You wanted to know at which biaxial strain in the (100) plane Sc3Al2GaN6 (Amm2) has a density of 3.932 g/cm³, to within 0.010 g/cm³. I ran PBEsol in Quantum ESPRESSO at several settings to find out. Runs are possible at -2.4, -1.2, 0, +1.2 and +2.4 % and at no setting in between.

First I tried 0 % and got 4.049 g/cm³.

With the current value too high, and given that stretching a crystal usually lowers its density, the sensible next step was +1.2 %. It produced 3.988 g/cm³.

Drawing a straight line through the last two results puts the target near +2.3 %, so I went to the closest setting, +2.4 %, and got 3.926 g/cm³.

That was close enough, so the search ended after three runs.